For Si5Ge4PbC2 (Cm), the biaxial strain in the (001) plane is sought at which the density equals 4.858 g/cm³ to within 0.008 g/cm³. The runs were made in VASP with r2SCAN. Only the settings 0, +0.5, +1 and +1.5 % are available for the runs.

A first run was made at +1 %, giving 4.834 g/cm³.
It is known that stretching a crystal usually lowers its density. As the current value is too low, 0 % is chosen for the next run, and a value of 4.911 g/cm³ is obtained.
A linear estimate from the last two runs places the target near +0.69 %. The closest available setting is +0.5 %, where 4.872 g/cm³ was obtained.
Neither +0.5 % nor +1 % gives a result within the tolerance, although the target of 4.858 g/cm³ lies between their results and no setting exists between them. The setting +0.5 % comes closest, with 4.872 g/cm³. A linear estimate puts the target at about +0.68 %.